The question considered here is which of 10 crystals that contain aluminium has a maximum zone-centre phonon frequency without LO shift of 326 cm⁻¹, within 20 cm⁻¹. The maximum zone-centre phonon frequency without LO shift is calculated for one candidate at a time with MACE-MPA-0 in MACE 0.3.16. Listed below is the bulk modulus of each candidate, as found in earlier calculations.

```
candidate	bulk modulus (GPa)
AlFe2BiO6 (R3)	155.38
Sc2AlBiO6 (R32)	134.66
Y3AlO (Pm-3m)	73.68
TiAlAg (I4mm)	115.59
AlGaBN3 (C222_1)	206.42
SrHfAl2O6 (P-3m1)	149.78
ScAlIn2O6 (R3)	169.80
Al4CuAg (P4/mmm)	73.13
ZnAlSeN (R3m)	101.35
Al2Ga3InN6 (P-4m2)	160.62
```

Earlier results for crystals that contain aluminium show that those with a higher bulk modulus mostly have a higher maximum zone-centre phonon frequency without LO shift. This guides the choice of candidates. Starting with Al2Ga3InN6, one obtains a maximum zone-centre phonon frequency without LO shift of 759 cm⁻¹. A lower bulk modulus is called for, as the last value was too high. For Y3AlO, with a bulk modulus of 73.68 GPa, the calculation gives 358 cm⁻¹. A straight line through the preceding two results points to a bulk modulus of about 66.74 GPa. The candidate nearest this value is Al4CuAg (73.13 GPa), for which 291 cm⁻¹ is obtained. The search is concluded with a negative result. According to the results so far and the rule applied, the bulk modulus of the sought crystal ought to lie in the interval from 73.13 GPa to 73.68 GPa. Every untried candidate lies outside it. The closest value recorded is 358 cm⁻¹, for Y3AlO.